## Picking one of the crystals of space group P-6m2 by its Young's modulus

Goal: find which of 9 crystals of space group P-6m2 has a Young's modulus of 389.39 GPa, within 10.00 GPa. We calculate the Young's modulus one candidate at a time with SevenNet-l3i5 in SevenNet 0.13.0. Below, the table gives each candidate with its volume per atom from earlier calculations.

| candidate | volume per atom (Å³) |
|---|---|
| TaMoC2 | 10.979 |
| Al2CuHgO4 | 11.615 |
| Cs6IClO2 | 41.294 |
| ScZr4AlN2 | 17.160 |
| SrMg4Ti | 26.713 |
| VMo2C3 | 10.071 |
| TiCo6SiGe5 | 12.770 |
| KAgMo2C2 | 16.199 |
| GaNi6Sn | 12.213 |

The choice follows a trend from earlier results: in crystals of space group P-6m2, the volume per atom and Young's modulus mostly move in opposite directions, so a larger volume per atom points to a lower Young's modulus.

Starting candidate TiCo6SiGe5. Result: 181.39 GPa.

Below target, so a smaller volume per atom is next: VMo2C3 (10.071 Å³) gives 415.26 GPa.

From the last two results, a straight line places the target at a volume per atom of about 10.370 Å³. TaMoC2, with 10.979 Å³, lies closest and yields 390.38 GPa.

This crystal fits 389.39 GPa, so the search closes after three runs.